Finding the biaxial strain in the (111) plane that gives Ru (fcc) a chosen in-plane stress

Our question is at what biaxial strain in the (111) plane the in-plane stress of Ru (fcc) reaches 5.231 GPa, allowing a tolerance of 0.700 GPa. To answer it, we run calculations with rSCAN in VASP 6.6.1. Only -1, -0.5, +0.5 and +1 % are available as settings for the runs, and any answer must be chosen from among them.

At +0.5 %, the starting point of the search, the result is 3.532 GPa.

Because the current value is too low, we need to push it the other way. Here a basic physical fact helps: more stretching needs more tensile stress. Following it, we choose +1 % and obtain 6.854 GPa.

The search stops at this point because the target 5.231 GPa falls between the results of the neighbouring settings +0.5 % and +1 %, and both lie outside the tolerance. The closer one is +1 %, giving 6.854 GPa. Interpolating along a straight line between the two results places the target at about +0.76 %.